Finding a suitable density among crystals of space group Fm-3m that contain oxygen

The question addressed here is which of 13 crystals of space group Fm-3m that contain oxygen reaches a density of 6.1 g/cm³, allowing a deviation of 0.1 g/cm³. Candidates were calculated singly with PBE in CP2K 2026.2. The table below lists the mean atomic mass of each candidate, which is already known.

| candidate | mean atomic mass (u) |
|---|---|
| WMoO6 | 46.97 |
| BaBiO3 | 78.86 |
| ScNbPb2O6 | 64.83 |
| Sr2LiReO6 | 46.44 |
| LaNbPb2O6 | 74.22 |
| LiRePb2O6 | 70.35 |
| Sr2MgWO6 | 47.94 |
| Ca2SbPO6 | 32.89 |
| BaSrTi2O6 | 41.67 |
| Sr2VGaO6 | 39.19 |
| YNbPb2O6 | 69.22 |
| Ba2MgWO6 | 57.88 |
| Ba2ZrHfO6 | 64.04 |

Among crystals of space group Fm-3m that contain oxygen, a higher mean atomic mass has in earlier results mostly gone together with a higher density, and the search makes use of this. The first candidate is BaBiO3, whose density comes out as 7.4 g/cm³. As the result exceeds the target, the search moves to a lower mean atomic mass. The next candidate, Ba2ZrHfO6 (64.04 u), yields 7.1 g/cm³. To lower the result, a candidate with a lower mean atomic mass is needed. Sr2MgWO6, at 47.94 u, gives 6.2 g/cm³. The result falls within the tolerance, so this crystal is the one that was looked for, and the search ends after three runs.